**Picking one of the crystals that contain silicon by its longitudinal speed of sound**

In this exercise we look among 11 crystals that contain silicon for one with a longitudinal speed of sound of 6.01 km/s, within 0.08 km/s. The longitudinal speed of sound is calculated for one candidate at a time with MACE-MPA-0 in MACE. The following table shows the volume per atom for each candidate, as obtained in earlier calculations.

| candidate | structure | volume per atom (Å³) |
|---|---|---|
| NiPt3Si2Ge2 | Pm | 15.247 |
| HfCoNiSi2 | C2/m | 13.561 |
| HfSi4Ge3O16 | P1 | 17.340 |
| NiPdSi2 | Pmn2_1 | 13.482 |
| Si3Sb4 | Fd-3m | 26.709 |
| CoPt3Si4 | I4mm | 13.749 |
| V2CoNiSi2 | P-4m2 | 13.664 |
| Si3GeSn2 | F222 | 20.280 |
| Fe3Co4Ni2Si3 | P-3m1 | 11.165 |
| HfWSiC | R3m | 14.046 |
| Ni2PtRuSi2Ge2 | Pm | 14.207 |

Since earlier results for crystals that contain silicon show that those with a larger volume per atom mostly have a lower longitudinal speed of sound, we let the volume per atom guide our choice.

The calculation for HfSi4Ge3O16, our first candidate, yields 4.19 km/s.

That falls short of the target, so we move to Fe3Co4Ni2Si3, which has a smaller volume per atom of 11.165 Å³. The calculation gives 6.11 km/s.

Because the value is above the target, we look for a larger volume per atom and take NiPdSi2 (13.482 Å³). Its result is 6.03 km/s.

This matches the target of 6.01 km/s, so the search stops after three runs.